Pressure required for a target volume per atom in BP (wurtzite)

This memo describes a search for the pressure at which BP (wurtzite) has a volume per atom of 11.309 Å³, within 0.020 Å³. Each run is a calculation with PBE+D3(BJ) in ABINIT. The available settings are limited to 0, 2, 4 and 8 GPa, and no runs are possible between or beyond them.

Starting at 8 GPa, the calculation gives 10.945 Å³. The value so far is too low. Since pressure lowers the volume per atom, the next run moves to 2 GPa, which gives 11.299 Å³. That result is close enough to 11.309 Å³, and the search stops.